Matching a target effective electron mass within a set of crystals that contain arsenic

Our target is an effective electron mass of 0.373 mₑ, within 0.020 mₑ, among 9 crystals that contain arsenic. Candidates are calculated one at a time with PBE in GPAW.

We start from the minimum direct gap values of the candidates, which earlier calculations have already provided.

| candidate | structure | minimum direct gap (eV) |
|---|---|---|
| Al3Ga3SbAs5 | Cm | 0.40 |
| PbSbAsO6 | P312 | 2.41 |
| AlBSbAs | R3m | 1.08 |
| SrNbAsO6 | P312 | 2.34 |
| CaMg2As2 | P-3m1 | 1.55 |
| Na3AsH6O7 | R3 | 4.06 |
| Al8GaInAs10 | Cm | 1.20 |
| K2Ca2SbAs | P4mm | 1.45 |
| CaMgAsBr | Pmm2 | 1.28 |

Earlier work on crystals that contain arsenic shows that their minimum direct gap and effective electron mass mostly rise together: a larger minimum direct gap tends to mean a larger effective electron mass. This informs our choice. The first candidate is CaMgAsBr, with an effective electron mass of 0.208 mₑ. The value lies below the target, so we move to SrNbAsO6, whose larger minimum direct gap of 2.34 eV should help. It gives 0.659 mₑ. A linear estimate from the two latest results points to a minimum direct gap around 1.67 eV, and CaMg2As2 (1.55 eV) is the nearest candidate still left. It gives 0.371 mₑ. This is close enough to 0.373 mₑ to satisfy the tolerance, and we take this crystal as the result.